I want to find the pressure at which the density of MoB2 (P6_3/mmc) reaches 7.571 g/cm³, within 0.020 g/cm³, using PBEsol calculations in GPAW 26.7.0. Runs are possible at 0, 4, 8 and 16 GPa and at no other setting.

At 0 GPa the result is 7.226 g/cm³. Result is too low. From physics, pressure raises the density. Next I ran 8 GPa, and it gave 7.405 g/cm³.

A straight line through the last two runs reaches the target at about 15.4 GPa. The nearest setting available is 16 GPa, which gives 7.572 g/cm³. That matches 7.571 g/cm³ within tolerance. Done.